Crystals that contain niobium: search for a given Young's modulus

To find which of 12 crystals that contain niobium reaches a Young's modulus of 240.62 GPa within 7.00 GPa, we ran MACE-MPA-0 calculations in MACE, one candidate at a time. The volume per atom of each candidate was already known from earlier calculations and is listed below.

```
candidate    structure  volume per atom (Å³)
NbSi6C7            R3m                 11.14
ScNbB2          Pmc2_1                 12.21
TaNb3Rh12        Im-3m                 14.93
TaNb2P3           Cmmm                 15.86
NbMo              Cmme                 16.88
ZrNbSi2             Pm                 16.46
Ta3Nb3Zn4         Amm2                 16.72
Ti2NbSi4Ge2       C222                 14.78
TiNb2Ru3        P4/mmm                 15.52
Nb5C6         P6_3/mcm                 12.13
NbAlFe2        Heusler                 13.00
TaNb2CN2          P3m1                 11.18
```

Earlier results had shown that, for crystals that contain niobium, the volume per atom and Young's modulus mostly move in opposite directions, a larger volume per atom going with a lower Young's modulus. This informed the choice.

1. First calculated was Ti2NbSi4Ge2, with a Young's modulus of 284.89 GPa.
2. The value was above the target. We moved to a larger volume per atom and took TaNb2P3 (15.86 Å³), which gave 237.77 GPa.

The result was within the tolerance, and the search ended with this crystal.